I look for the strain along [100] under uniaxial stress at which the mean nearest-neighbour distance of MnFeNiPt (Pmmm) comes to 2.638 Å, within 0.001 Å, using PBE in VASP. Runs were possible only at -3, -1.5, 0, +1.5 and +3 %, so the answer is limited to these settings.

My first run is at +3 % and yields 2.642 Å.

The last result was too high. Since stretching a crystal usually moves its atoms apart, the target lies toward +1.5 %, and that run gave 2.638 Å.

It meets the target of 2.638 Å within the tolerance, so I made no further runs.